**Dependence of the electron affinity of GaS (P-6m2) on number of layers**

This section determines the number of layers at which the electron affinity of GaS (P-6m2) equals 3.939 eV to within 0.005 eV, using PBE+D3(BJ) calculations in VASP. The set of settings at which runs are possible is limited to 1, 2, 3 and 4 layers.

A first calculation at 1 layer gives 3.724 eV. The search began at an extreme of the available settings. The value obtained there was too low, which leaves only settings on one side. Of these, 3 layers is taken next and gives 3.940 eV. This value meets the target of 3.939 eV within the tolerance, and no further run is needed.